We look for a crystal among 9 films that contain lithium with an ionisation energy of 6.98 eV, to within 0.10 eV. Each candidate is calculated separately, using PBEsol in VASP.

Earlier calculations have already provided the mean nearest-neighbour distance of these candidates. They are listed here.

| candidate | crystal structure | film | mean nearest-neighbour distance (Å) |
|---|---|---|---|
| Li3Bi(0001) | P6_3/mmc | 4.2 Å | 2.662 |
| Li2TaNbO6(010) | Amm2 | 6.6 Å | 1.868 |
| Li2PtF6(001) | P4_2/mnm | 13.7 Å | 1.943 |
| Li5BrCl4(010) | Immm | 5.1 Å | 2.443 |
| LiNbO3(11-20) | R-3 | 7.8 Å | 1.890 |
| LiInO2(001) | I4_1/amd | 9.3 Å | 2.163 |
| Li2S(110) | antifluorite | 8.0 Å | 2.389 |
| Li2CdGe2Sn(11-20) | R3m | 4.5 Å | 2.659 |
| Li6SbAs(10-10) | R-3m | 6.5 Å | 2.520 |

For films that contain lithium, earlier results suggest that the ionisation energy is mostly lower when the mean nearest-neighbour distance is larger. The choice of candidates follows this trend. First up is Li2TaNbO6(010), with a result of 7.84 eV. That is too high, so the next candidate has a larger mean nearest-neighbour distance: Li2PtF6(001), with 1.943 Å. It gives 6.92 eV. This is the crystal the search was looking for.